Among 12 crystals of space group I4/mmm that contain nitrogen, one with a density of 7.48 g/cm³ within 0.30 g/cm³ is sought. Candidates are calculated one after the other with MACE-MPA-0 using MACE.

Each candidate is listed below together with its mean atomic mass, which is already known.

```
candidate,mean atomic mass (u)
Sc2AlN3,26
Hf4CN3,96
Zr3NbN4,53
Ti3Mo2N5,41
Ti2Nb2C3N,41
YAlIn2N4,50
Zr2Ti3N5,40
Ti2NbN3,38
TiNb2CN2,46
Ti5C2N3,31
Hf3CN2,96
Hf2VN3,75
```

The choice of candidates draws on earlier results for crystals of space group I4/mmm that contain nitrogen, which indicate that a higher mean atomic mass mostly goes together with a higher density.

The calculation for YAlIn2N4, taken first, gives 6.67 g/cm³.

The result is below the target, which points to a crystal with a higher mean atomic mass. For Zr3NbN4, with a mean atomic mass of 53 u, the value obtained is 7.37 g/cm³.

This crystal is therefore the one that was sought, and the search ends after two runs.